Matching a wanted transverse speed of sound within crystals that contain zinc

Which of 14 crystals that contain zinc has a transverse speed of sound of 3.5 km/s, within 0.1 km/s? I worked through them one at a time with MACE-MPA-0 calculations in MACE.

The mean atomic mass is already known for every candidate, as listed below.

```
candidate              mean atomic mass (u)
MgZn2Hg2S5 (Imm2)                      71.7
SrZn2AsP (P3m1)                        64.9
Zn4AsPH2O10 (P1)                       29.4
MgZn2CdO4 (Amm2)                       41.4
Mg2Zn2TeS3 (Amm2)                      50.4
ZnCd3O4 (P-43m)                        58.3
Zn2CdTe2Se (Cm)                        96.2
ZnAl2In2CdO8 (Imm2)                    42.1
Zn2Cd2GeSnO8 (Pmm2)                    48.2
Zn3TeSeS (Imm2)                        72.5
Mg3Zn2CuO6 (Cm)                        30.3
ZnCuAgSnS4 (I-4)                       60.5
MgZnSiO4 (I2_12_12_1)                  26.0
Zn4CuO5 (R3m)                          40.5
```

Earlier results for crystals that contain zinc suggest that the transverse speed of sound is mostly lower when the mean atomic mass is higher. That guided my choice.

I started with Zn2Cd2GeSnO8, which gives 2.8 km/s.

The value is too low, so MgZnSiO4 is tried next for its lower mean atomic mass of 26.0 u. It gives 3.4 km/s.

This is the one, and the search ends here.